The thickness of a film with (010) faces required for WMoSi4 (Cmmm) to have a density of states near the Fermi level of 1.1 states/eV per atom, within a tolerance of 0.1 states/eV per atom, is found through a series of PBEsol calculations in VASP 6.6.1. Runs can be carried out at 3.9, 7.8, 11.7 and 15.6 Å, and at no other setting.

Starting at 7.8 Å, the calculation returns 0.5 states/eV per atom. As the value falls short of the target and the direction of change is not yet known, a further run at 3.9 Å is made. It yields 1.1 states/eV per atom. This satisfies the tolerance, which concludes the search.